The aim is to find, among 10 crystals that contain manganese, one with a longitudinal speed of sound of 5.464 km/s to within 0.090 km/s. I compute the longitudinal speed of sound for one candidate at a time using PET-OMat-S+D3(BJ) in UPET 0.3.1. Earlier calculations give the mean nearest-neighbour distance for each candidate, as summarised below.

| candidate | structure | mean nearest-neighbour distance (Å) |
|---|---|---|
| MnHgTe2 | Cm | 2.7203 |
| Li2MnF6 | P4_2/mnm | 1.8784 |
| RbKMn2F6 | Fm-3m | 2.3064 |
| RbMnF3 | cubic perovskite | 2.3192 |
| Mn3HgSeS3 | Pm | 2.4392 |
| K2MgMnF6 | C2/m | 2.1901 |
| Ca2TiMn2O8 | C2/m | 1.9732 |
| MgMnTe2 | Pmn2_1 | 2.7183 |
| MnZnTe2 | Cm | 2.6554 |
| KMnF3 | cubic perovskite | 2.2932 |

Earlier results for crystals that contain manganese show that those with a larger mean nearest-neighbour distance mostly have a lower longitudinal speed of sound. I use this trend to guide the choice of the next candidate.

A first calculation for MnHgTe2 yields 2.885 km/s.

Since the value is too low, the next candidate should have a smaller mean nearest-neighbour distance. I take K2MgMnF6 (2.1901 Å), which yields 5.380 km/s.

This crystal is the one sought, as its value is close enough to 5.464 km/s to meet the tolerance.